## Which of the crystals that contain indium has the wanted longitudinal speed of sound

Among 13 crystals that contain indium, one is wanted with a longitudinal speed of sound of 4.712 km/s, give or take 0.070 km/s. The longitudinal speed of sound comes from MACE-MPA-0 calculations in MACE, run for one candidate at a time. Here are the candidates together with their mean nearest-neighbour distance, as found in earlier calculations.

```
candidate	structure	mean nearest-neighbour distance (Å)
AlInSbN	P3m1	2.174
AlIn4As3P2	R3m	2.563
GaIn3As4	P3m1	2.611
Al2Ga2In2SbAs5	C2	2.544
In3Ni2Cu	Cmmm	2.645
AlGa2In3Sb6	P31m	2.728
Ga2InCuO4	P-6m2	1.997
Ga3InSb4	P-43m	2.717
AlInCd2O5	P6_3/mmc	2.067
InB4Sb5	R3m	2.358
ZnIn2SiO6	P-6m2	1.921
Cr4InCuS8	F-43m	2.399
AlIn2As2P	Imm2	2.494
```

Among crystals that contain indium, a larger mean nearest-neighbour distance has mostly gone with a lower longitudinal speed of sound in earlier results. That is a useful guide for picking the next candidate.

First up is GaIn3As4, with a result of 4.012 km/s. Since the result is below the target, a crystal with a smaller mean nearest-neighbour distance comes next. Cr4InCuS8, at 2.399 Å, gives 5.647 km/s. From a straight line through the last two points, the target corresponds to a mean nearest-neighbour distance of roughly 2.520 Å. Among the remaining crystals, Al2Ga2In2SbAs5 with 2.544 Å comes closest. It gives 4.416 km/s. A linear estimate based on the last two results gives a mean nearest-neighbour distance of about 2.509 Å. Since AlIn2As2P is nearest among those left, at 2.494 Å, it is calculated next and gives 4.754 km/s. The result falls within the tolerance, so this crystal is the answer and no more candidates need checking.